The task: among 11 crystals of space group F-43m, find one with a minimum direct gap of 0.836 eV, within 0.100 eV. Each candidate is calculated in turn with SCAN in VASP. Structure relaxation was done separately, with PBE.

Known beforehand is the mean atomic mass of each candidate:

```
candidate	mean atomic mass (u)
SrZrTiPbO6	53
RbSrLaWO6	59
HfSiO4	45
ReTeS	115
TiSiO4	23
MgCdCo4O8	36
BaNaZrBiO6	56
ZrSiO4	31
MgZnAl4O8	23
CaCdCo4O8	37
SrCaZrTiO6	36
```

A rule from earlier results applies to crystals of space group F-43m. Those with a higher mean atomic mass mostly have a smaller minimum direct gap. So the mean atomic mass guides the choice. The first candidate is SrZrTiPbO6. Its minimum direct gap comes out at 2.857 eV. That is too high. So a crystal with a higher mean atomic mass comes next: RbSrLaWO6, whose mean atomic mass is 59 u. It gives 2.874 eV. The result for RbSrLaWO6 moved away from the target. The rule of thumb failed here. Mean atomic mass is not all that counts. The search goes on. To bring the value down, ReTeS was calculated next, its mean atomic mass being 115 u and thus higher. The result was 0.790 eV. With 0.790 eV, ReTeS meets the target. In total, three runs were made.